Searching among crystals that contain tellurium for a chosen band gap

There are 13 crystals that contain tellurium to choose from, and the target is a band gap of 0.53 eV, within 0.03 eV. Each candidate gets its own vdW-DF3-opt2 calculation in Quantum ESPRESSO. Before these calculations, the crystal structures had been relaxed with r2SCAN.

For every candidate, the mean atomic mass is known in advance, as follows.

| candidate | mean atomic mass (u) |
|---|---|
| Zn5Te4Se (R3m) | 91.6 |
| TlAgTe (P4/nmm) | 146.6 |
| ZnCd2Te3 (P3m1) | 112.2 |
| Cd2TeSe (P4/nmm) | 107.8 |
| TlAgTe (Pnma) | 146.6 |
| TlAgTe (Cmcm) | 146.6 |
| Cd5Te4Se (R3m) | 115.1 |
| Al3InCu2Au2Te8 (C2) | 108.6 |
| AlIn3Cu2Au2Te8 (C2) | 119.6 |
| TlAgTe (P-6m2) | 146.6 |
| MgCdTe2 (R3m) | 98.0 |
| Al2CuAuTe4 (I-4) | 103.1 |
| In2CuAuTe4 (I-4) | 125.1 |

Previous results offer a hint for crystals that contain tellurium: where the mean atomic mass is higher, the band gap is mostly smaller.

1. First up is In2CuAuTe4, with a result of 0.00 eV.
2. Below the target, then. Next in line is MgCdTe2, chosen for its lower mean atomic mass of 98.0 u, and it gives 1.21 eV.
3. The last two points suggest, along a straight line, a mean atomic mass near 113.2 u. Among those left, ZnCd2Te3 is closest at 112.2 u, and its result is 0.52 eV.

This crystal fits, and the search ends here.